Which biaxial strain in the (001) plane gives Al2SbAs (P-4m2) a maximum zone-centre phonon frequency without LO shift of 368 cm⁻¹, allowing 1 cm⁻¹? The answer comes from calculations with PBEsol, run in VASP. Runs can only be done at -2, -1, 0, +1 and +2 %. Nothing in between is available.

A first run at 0 % gives a value of 355 cm⁻¹.

This is too low, and a single run does not show which way to go. A second run at −2 % gives 367 cm⁻¹. This lies within the tolerance, and the search ends.